Finding the biaxial strain in the (001) plane that sets the minimum direct gap of Ba2ZrTiO6 (Amm2)

The goal is a minimum direct gap of 3.001 eV for Ba2ZrTiO6 (Amm2), within 0.008 eV. We vary the biaxial strain in the (001) plane and calculate with PBEsol in VASP. Calculations are available only at 0, +1, +2 and +3 %.

Run one uses 0 % and gives 3.046 eV. The search began at an end of the available settings. That result exceeds the target. The next candidate is +1 %, on the only side left. It yields 3.041 eV. The last step went the right way but not far enough. The next run, at +3 %, gives 2.893 eV. Drawing a straight line through the last two results points to about +1.5 %. At the nearest setting, +2 %, the result is 2.999 eV. The result lies within the tolerance. The search ends after four runs.

The table below lists all runs in the order in which they were made.

```json
[
  {"strain (%)": 0, "minimum direct gap (eV)": 3.046},
  {"strain (%)": 1, "minimum direct gap (eV)": 3.041},
  {"strain (%)": 3, "minimum direct gap (eV)": 2.893},
  {"strain (%)": 2, "minimum direct gap (eV)": 2.999}
]
```